Tuning the mean nearest-neighbour distance of Si3Ge3SnC (Cm) by strain along [100] under uniaxial stress

Calculations with PET-OMAD-S+D3(BJ), carried out in UPET, are used to find the strain along [100] under uniaxial stress at which Si3Ge3SnC (Cm) has a mean nearest-neighbour distance of 2.117 Å, to within 0.001 Å. At settings other than -1, 0, +1 and +2 %, no runs could be done.

The calculation at 0 % serves as a starting point and gives 2.120 Å.

The current result is too high, and stretching a crystal usually moves its atoms apart. This fixes the side on which the next setting is chosen. At −1 % the calculation gives 2.117 Å. Since this value satisfies the tolerance, the search terminates after two runs.